We search for the biaxial strain in the (100) plane that brings the density of Si3Ge3Sn2 (Cm) to 4.52 g/cm³, with a tolerance of 0.01 g/cm³. Each run uses PET-MAD-S 1.6 in UPET 0.3.1. Only the settings -1.6, -0.8, 0, +0.8 and +1.6 % are available for runs.

The first run, at 0 %, gives 4.57 g/cm³. It is known that stretching a crystal usually lowers its density. The value so far is too high, so the next run uses +0.8 %, with a result of 4.52 g/cm³. This meets the target of 4.52 g/cm³ within the tolerance, and the search stops.